## Finding the biaxial strain in the (110) plane that gives Zn2SeS (P-4m2) the wanted mean nearest-neighbour distance

Here the target is a mean nearest-neighbour distance of 2.397 Å for Zn2SeS (P-4m2), within 0.001 Å, and the quantity we vary is the biaxial strain in the (110) plane. Calculations are done with PET-OMat-S in UPET 0.3.1. Keep in mind that calculations are available only at -1.5, -0.75, 0, +0.75 and +1.5 %, so the answer has to be one of these settings.

Starting at +1.5 %, we find 2.413 Å.

So far the result is too high. Recall that stretching a crystal usually moves its atoms apart. Following that, we try 0 % next and obtain 2.402 Å.

Drawing a straight line through the last two results, we expect the target at about -0.68 %. The nearest setting we can use is -0.75 %, and it gives 2.397 Å.

The result lies within the tolerance, and we are done.